**Search among crystals that contain manganese for a target density of states at the Fermi level**

To identify which of 9 crystals that contain manganese reaches a density of states at the Fermi level of 0.8 states/eV per atom, within 0.1 states/eV per atom, the candidates are calculated in turn with PBE in SIESTA 5.4.2. Known values of the mean atomic mass are given for all candidates in the following table.

\begin{tabular}{lrr}
\hline
candidate & structure & mean atomic mass (u) \\
\hline
TiNbMn2O6 & R3 & 34.66 \\
TiTaMn2O6 & R3 & 43.47 \\
MnNi4Pd2Pt & Pmmm & 87.20 \\
VMn & CsCl type & 52.94 \\
MnFe4Pd2Pt & Pmmm & 85.78 \\
TiMn2MoO6 & R3 & 34.97 \\
MnCo4Pd2Pt & Pmmm & 87.32 \\
Mn2Fe3 & C2/m & 55.48 \\
Mn2AlGa & Pmmm & 51.65 \\
\hline
\end{tabular}

It is known from earlier results for crystals that contain manganese that the density of states at the Fermi level is mostly higher when the mean atomic mass is higher. The search is directed accordingly. For TiNbMn2O6, taken first, the density of states at the Fermi level is found to be 0.4 states/eV per atom. The result falls short of the target, and a candidate with a higher mean atomic mass is therefore chosen, namely VMn (52.94 u). It yields 0.3 states/eV per atom. The value obtained for VMn does not follow the expected tendency and moves away from the target. The mean atomic mass alone is thus not decisive, and the search proceeds. As the value is too low, MnFe4Pd2Pt is calculated next, its mean atomic mass being higher at 85.78 u. The result is 0.8 states/eV per atom. For MnFe4Pd2Pt, the result of 0.8 states/eV per atom meets the target of 0.8 states/eV per atom. The search required three runs.